Selection of a crystal with a target electron affinity from films with (010) faces that contain phosphorus

An electron affinity of 4.93 eV, within 0.04 eV, was sought among 11 films with (010) faces that contain phosphorus by calculating one candidate at a time with HSE06 in VASP 6.6.1. The structures used had been relaxed beforehand with PBE.

The following table gives the band gap of the candidates, taken from earlier calculations.

| candidate | crystal structure | film | band gap (eV) |
|---|---|---|---|
| Al4SbAsP2(010) | Cm | 10.1 Å | 1.34 |
| Al3SbAsP(010) | Imm2 | 4.1 Å | 2.10 |
| Ga3SbP2(010) | Imm2 | 18.2 Å | 1.16 |
| AlIn2AsP2(010) | Imm2 | 12.4 Å | 1.93 |
| MgSiP2(010) | Pna2_1 | 8.1 Å | 2.32 |
| In3SbP2(010) | Imm2 | 13.1 Å | 1.01 |
| In3AsP2(010) | Imm2 | 6.4 Å | 1.13 |
| Al5SbAs3P(010) | Imm2 | 6.1 Å | 0.43 |
| Al2GaAs2P(010) | Imm2 | 12.0 Å | 1.78 |
| Ga3As2P(010) | Imm2 | 6.0 Å | 1.14 |
| Al4InAs2P3(010) | Cm | 4.0 Å | 2.80 |

In the search, use was made of the tendency, seen in earlier results for films with (010) faces that contain phosphorus, of a larger band gap to go mostly with a smaller electron affinity.

First, Al2GaAs2P(010) was calculated, yielding an electron affinity of 3.95 eV. As the value fell short of the target, Al5SbAs3P(010), whose band gap is smaller at 0.43 eV, was calculated next and gave 4.91 eV. This crystal is thus the one that was looked for, and no further candidates were calculated.